We next determine the pressure that gives W2SO9 (Cmmm) a lattice parameter b of 11.866 Å, within 0.010 Å, through a series of BLYP calculations in SIESTA. Runs are available at 0, 1.5, 3 and 6 GPa and at no other settings.

A first run at 0 GPa returns 11.979 Å. The value so far is too high. Since pressure usually shortens the lattice parameters, the next run moved to 3 GPa, which gave 11.866 Å. That result lies within the tolerance, and no further runs were needed. The search took two runs in total.